### Screening crystals that contain oxygen by mean nearest-neighbour distance

Which of 12 crystals that contain oxygen has a mean nearest-neighbour distance of 2.03 Å, within 0.02 Å? We calculate the mean nearest-neighbour distance with SCAN+rVV10 in VASP 6.6.1, one candidate after another. Each candidate comes with a known mean atomic mass, collected in the table below.

| candidate | structure | mean atomic mass (u) |
|---|---|---|
| La2AlInO6 | R-3 | 51.6 |
| CaSn2PbO6 | P4/mmm | 58.1 |
| GaInO3 | Cmc2_1 | 46.5 |
| MgGaInO4 | R3m | 39.0 |
| NiO | R-3m | 37.3 |
| Ti2FeNiO6 | R3 | 30.6 |
| HfO2 | P4_2/nmc | 70.2 |
| YVO4 | I4_1/amd | 34.0 |
| SiO2 | I-42d | 20.0 |
| TeO2 | P4_12_12 | 53.2 |
| SiO2 | P6_222 | 20.0 |
| YAgO2 | R-3m | 57.2 |

Among crystals that contain oxygen, a higher mean atomic mass mostly goes with a larger mean nearest-neighbour distance, according to earlier results. The search uses this to pick the next candidate.

The search starts at Ti2FeNiO6, whose mean nearest-neighbour distance is 1.92 Å.

The value falls short of the target, so we move to MgGaInO4, whose mean atomic mass of 39.0 u is higher. It gives 1.98 Å.

A straight line through the last two results puts the target at a mean atomic mass of about 46.0 u. Of the remaining candidates, GaInO3 comes closest, with 46.5 u, and gives 1.91 Å.

The result for GaInO3 goes against the rule of thumb and away from the target, showing that the mean atomic mass does not settle the question alone. To bring the result up, we take a crystal with a higher mean atomic mass, namely CaSn2PbO6 at 58.1 u. Its result is 2.18 Å.

Drawing a straight line through the two latest results, we expect the target at a mean atomic mass of about 51.7 u. We take La2AlInO6, at 51.6 u the closest left, and obtain 2.03 Å.

This crystal meets the target of 2.03 Å, and the search stops.